We want the biaxial strain in the (001) plane that brings the band gap of SiGeSn2O8 (Cmmm) to 0.825 eV, allowing 0.020 eV either way. Calculations with PBE in VASP settle this. The settings we can compute are limited to 0, +1.5, +3 and +4.5 %.

To begin with, we calculate at 0 % and get 1.100 eV. A first run at the outermost setting gave a value that was too high. The only way to go from there is toward the other end, so we tried +1.5 % next and got 0.945 eV. Following a straight line through the last two runs, the target falls at about +2.7 %. So the next run is at +3 %, the nearest available setting, giving 0.825 eV. We have our answer: +3 %, with a result of 0.825 eV. That took three runs.